### Finding the thickness of a film with (100) faces that gives Hf2SiC (Pmn2_1) a chosen surface energy

The question here is which thickness of a film with (100) faces brings the surface energy of Hf2SiC (Pmn2_1) to 2.314 J/m² within 0.006 J/m². It is answered with PBEsol calculations in VASP. The choice is limited to 4.8, 6.4, 8 and 9.6 Å, because runs were possible only at these settings.

Starting at 4.8 Å gives a value of 2.604 J/m².

With the first run at the limit of the range and its value too high, only the settings on the far side were left to try. 6.4 Å came next and gave 2.333 J/m².

The last step was in the right direction but too short. Continuing to 8 Å gives 2.317 J/m².

The result lies close enough to 2.314 J/m² to count as a match, and the search stopped here.